Which of 13 crystals that contain carbon has an elastic constant C13 of 93.0 GPa, within 7.0 GPa? You calculate the elastic constant C13 for one candidate at a time with MACE-MPA-0 in MACE 0.3.16.

We start from known values. The next table gives the formation energy of each candidate from earlier work.

\begin{tabular}{lr}
\hline
candidate & formation energy (eV/atom) \\
\hline
Hf4AlCdC2 (P-6m2) & -0.68 \\
HfVSiC (R3m) & -0.50 \\
ZrVC2 (R3m) & -0.10 \\
Hf2NbSiC4 (P3m1) & -0.09 \\
HfSi4Ge2C3 (P3m1) & -0.04 \\
MoC (P6\_3mc) & 0.33 \\
Hf2WC3 (I4/mmm) & -0.63 \\
TaNb3B3C (R3m) & -0.59 \\
TaNb3C2N2 (R-3m) & -0.75 \\
Ta2C (P-31m) & -0.59 \\
Si4Ge4PbC (R3m) & 0.37 \\
Cr2Fe2C (P4/mmm) & 0.12 \\
Si9Sn2C (P3) & 0.16 \\
\hline
\end{tabular}

For crystals that contain carbon, previous calculations show that formation energy and elastic constant C13 mostly move in opposite directions. A higher formation energy thus points to a lower elastic constant C13, and we choose accordingly.

ZrVC2 comes first, with an elastic constant C13 of 128.4 GPa. To bring the value down, you take Cr2Fe2C, with a higher formation energy (0.12 eV/atom), and obtain 87.3 GPa. The value is close enough to 93.0 GPa, so this crystal is the answer.